Target band gap among crystals of space group P2_1/c

The question is which of 10 crystals of space group P2_1/c has a band gap of 1.910 eV, within 0.080 eV. The band gap is calculated for one candidate at a time with r2SCAN in VASP 6.6.1. Known values of mean atomic mass for all candidates are given in the following table.

```
candidate	mean atomic mass (u)
TiGeO4	30.75
IrBi2	203.39
SrVN2	41.64
NiIrGe2	99.04
K2SnI6	106.48
Ca2MgWO6	38.43
IrP2	84.72
LuScAl2S6	46.62
GeSnO4	42.56
CuP2	41.83
```

Previous calculations on crystals of space group P2_1/c mostly show a smaller band gap for those with a higher mean atomic mass. The search was guided accordingly.

LuScAl2S6 is calculated first, and its band gap comes out as 1.244 eV.

With the result below the target, TiGeO4 is calculated next, as its mean atomic mass of 30.75 u is lower. This yields 1.949 eV.

TiGeO4 meets the target with 1.949 eV, after two runs.